To find a change in volume per atom of 2.036 % within 0.200 % among 13 lanthanum-doped crystals, we calculated the candidates one at a time with PBEsol in the unnamed code.

Earlier calculations give the distance to the site's neighbours of each candidate, listed below.

```
candidate  crystal structure                      defect  mean distance to neighbours (Å)
ScTaO4                  Pnc2  La-doped, cell of 24 atoms                             2.35
Ca3As2P                P-62m  La-doped, cell of 36 atoms                             2.97
CaCu2O3                 Pmmn  La-doped, cell of 48 atoms                             2.43
MgZn2O3                 Pmm2  La-doped, cell of 48 atoms                             2.26
Ca5P8                   C2/m  La-doped, cell of 26 atoms                             3.03
ThIr2            cubic Laves  La-doped, cell of 24 atoms                             3.20
ThPt2            cubic Laves  La-doped, cell of 24 atoms                             3.25
AcN                 wurtzite  La-doped, cell of 36 atoms                             2.44
Mg2Zn5O7                 R3m  La-doped, cell of 42 atoms                             2.25
SrPt2Si               P6_222  La-doped, cell of 36 atoms                             3.50
ZrO2                I4_1/amd  La-doped, cell of 54 atoms                             2.31
BaMoO3      cubic perovskite  La-doped, cell of 40 atoms                             2.77
ThSbTe                P4/nmm  La-doped, cell of 24 atoms                             3.29
```

For lanthanum-doped crystals, earlier results point to a rule: a larger distance to the site's neighbours usually means a smaller change in volume per atom. That guides the choice of candidates. The search begins with La-doped MgZn2O3, at 3.051 %. Since that is too high, we pick La-doped AcN, whose distance to the site's neighbours is larger at 2.44 Å. Its result is −0.697 %. A straight line through the last two results puts the target at a distance to the site's neighbours of about 2.31 Å. Of the crystals left, La-doped ZrO2 comes nearest (2.31 Å) and gives 2.117 %. That matches the target of 2.036 %, so the search ends here.